### Picking out one of the crystals of space group Cm by its minimum direct gap

We have 10 crystals of space group Cm and want one whose minimum direct gap is 2.0 eV, plus or minus 0.1 eV. One candidate at a time, we calculate it with r2SCAN in GPAW. The table below lists the formation energy for every candidate, taken from earlier calculations.

| candidate | formation energy (eV/atom) |
|---|---|
| GaAgHg2Se3S | -0.4170 |
| ZnCdHgSe3 | -0.6196 |
| ZnSiO3 | -2.1413 |
| Ga4As3P | -0.4656 |
| In8AsP7 | -0.3863 |
| Hf2Si2SO7 | -2.9822 |
| SiGe11 | 0.0051 |
| ScNb2AlO8 | -3.2082 |
| Ge2BiSbS5 | -0.2561 |
| TaVMoO8 | -2.4787 |

We can lean on what is known for crystals of space group Cm. There, those with a higher formation energy have mostly shown a smaller minimum direct gap, and this guides the choice.

Let's begin with GaAgHg2Se3S. Its minimum direct gap is 0.2 eV. Since that's too low, we look for a lower formation energy. For ZnSiO3 the formation energy is -2.1413 eV/atom, and the result is 1.4 eV. If we draw a straight line through the last two points, the target sits at a formation energy near -3.0035 eV/atom. The closest remaining candidate is Hf2Si2SO7, at -2.9822 eV/atom, which gives 4.2 eV. A linear estimate from the last two results points to a formation energy of roughly -2.3215 eV/atom. So we take TaVMoO8, whose formation energy is -2.4787 eV/atom, and get 1.8 eV. Think of it as an interval on the number line, from -2.9822 eV/atom to -2.4787 eV/atom. That's where the formation energy ought to be, given the results and the rule behind the search. Every untried candidate lies outside it. The nearest point we actually reached is TaVMoO8, at 1.8 eV, so the search ends there.